# Finding the share of Sn replaced by Ge that gives SnTe (rock salt) the wanted lattice parameter a

Task: find the share of Sn replaced by Ge at which the lattice parameter a of SnTe (rock salt) reaches 6.0807 Å, within 0.0200 Å. We answer this with PET-MAD-S 1.6 calculations in UPET 0.3.1. Only the settings 0, 25, 50, 75 and 100 % can be used for the runs.

First we calculate at 25 %. This gives 6.2952 Å. Too high. With only one run, the direction is unknown. So we try 75 % next and get 6.0833 Å. The result is within the tolerance. The search is done.